The search covers 9 crystals of three elements and seeks a density of 9.53 g/cm³, within 0.20 g/cm³. The density of each candidate is calculated separately with SCAN+rVV10 in VASP.

The mean atomic mass of each candidate is already known and is listed below.

| candidate | structure | mean atomic mass (u) |
|---|---|---|
| Al3AsP2 | P-4m2 | 36.30 |
| MgSiO3 | Cmcm | 20.08 |
| CdCN2 | R-3m | 38.11 |
| AlGaO3 | Cmc2_1 | 28.94 |
| Zn3HgS4 | P-43m | 65.62 |
| ZrHf3S8 | P-3m1 | 73.60 |
| LaGaO3 | R-3c | 51.33 |
| HfPb3O8 | Immm | 77.34 |
| LiScO2 | I4_1/amd | 20.97 |

The choice of candidates is guided by earlier results for crystals of three elements, in which a higher mean atomic mass mostly coincides with a higher density.

1. The first candidate is Al3AsP2, with a density of 2.86 g/cm³.
2. The result lies below the target. The search therefore moves to HfPb3O8, whose mean atomic mass is higher at 77.34 u, and obtains 9.50 g/cm³.

This crystal matches the target 9.53 g/cm³, so the search stops here after two runs.